For GaAs (zinc blende), the longitudinal speed of sound is to be brought to 5.3 km/s, within 0.1 km/s, by choice of pressure. Each run is a calculation with PBEsol in Quantum ESPRESSO 7.5. The set of settings for which results can be obtained is limited to 0, 1.5, 3 and 6 GPa.

The first run, at 0 GPa, gives 4.9 km/s. The first run lies at a limit of the range, and its result is too low. Only one direction is left. The run at 3 GPa gives 5.1 km/s. A line through the last two points meets the target at about 6.0 GPa. The run at 6 GPa, the nearest setting, yields 5.3 km/s. The result lies within the tolerance, and the search stops here, after three runs.